# SiGe (C2/m): finding the right biaxial strain in the (100) plane for a target minimum direct gap

So for SiGe (C2/m), we're looking for the biaxial strain in the (100) plane where the minimum direct gap comes out at 1.711 eV, within 0.030 eV. The runs are PBE0@PBE, done in GPAW. Before these runs, the structures had already been relaxed, using PBE. Runs are possible at -1.5, -0.75, 0, +0.75 and +1.5 %. That's the full list.

Let's begin at 0 %. We get 1.806 eV.

That's too high. One run doesn't tell us which way to go. So we try -1.5 % next. It gives 1.984 eV.

Put a straight line through those two points. The target sits at roughly +0.80 %. We run +0.75 %, the nearest setting, and get 1.655 eV.

No setting hits the target. 1.711 eV falls between the results of 0 % and +0.75 %, which are neighbours. Both miss the tolerance. +0.75 % comes closest, at 1.655 eV. Drawing a line between them, we would hit the target near +0.47 %.